Which of the crystals of space group C2/m meets the band gap requirement

This memo describes a search among 15 crystals of space group C2/m for a crystal whose band gap is 2.110 eV, within 0.100 eV. Each candidate is calculated in turn with PBEsol in CP2K 2026.2. The structures used here come from an earlier relaxation with r2SCAN.

The table below lists the mean atomic mass of each candidate, which is already known.

```
candidate,mean atomic mass (u)
CdSnO3,55.8
Ba2Nb2O7,52.0
Hf3Ti2TaN6,74.7
Zr3HfO8,48.3
Ga2O3,37.5
Ta6Nb,168.4
ZrPtSn2S8,65.0
ScInN2,46.9
Zr3HfS8,59.1
Zr3HfSe8,90.3
NbAlO4,30.6
Hf2Ta3,180.0
Al2Ga2GeO8,30.3
HfMoAs2O2,76.0
Zr2HfTiN4,58.1
```

Among crystals of space group C2/m, a higher mean atomic mass has mostly gone together with a smaller band gap in earlier results, and the search uses this to choose the next candidate. The first candidate is Al2Ga2GeO8, and its band gap comes out at 3.028 eV. This is too high, so the next candidate has a higher mean atomic mass: Zr2HfTiN4, whose mean atomic mass is 58.1 u. It gives 0.000 eV. A linear estimate from the last two results places the target near a mean atomic mass of 38.7 u. The closest remaining candidate is Ga2O3 (37.5 u), which gives 2.145 eV. That value is close enough to 2.110 eV, so this crystal is the one sought, found after three runs.